# Search among crystals of space group R3 for a target minimum direct gap

Which of 10 crystals of space group R3 has a minimum direct gap of 5.55 eV, within 0.20 eV? Candidates were calculated one at a time with B3LYP in VASP. The structures used here came from an earlier relaxation with PBEsol. The candidates, with their mean atomic mass as already known:

```
candidate,mean atomic mass (u)
ScAlIn2O6,39.8
ScGaBi2O6,62.9
AlGaBi2O6,61.1
YAlIn2O6,44.2
La3ScO6,55.8
Hf3Si3N8,52.3
ScAlGa2O6,30.7
Pt3TeO6,80.9
Si3Pb3N8,58.4
Sc2AlGaO6,28.3
```

Previous results for crystals of space group R3 indicated that the minimum direct gap mostly fell as the mean atomic mass rose, those with a higher mean atomic mass having a smaller minimum direct gap. The search followed this.

1. For ScGaBi2O6, the first candidate, the minimum direct gap came out as 4.80 eV.
2. Since the value fell short of the target, La3ScO6, with its lower mean atomic mass of 55.8 u, was taken next, giving 5.58 eV.

The crystal sought had been found, after two runs.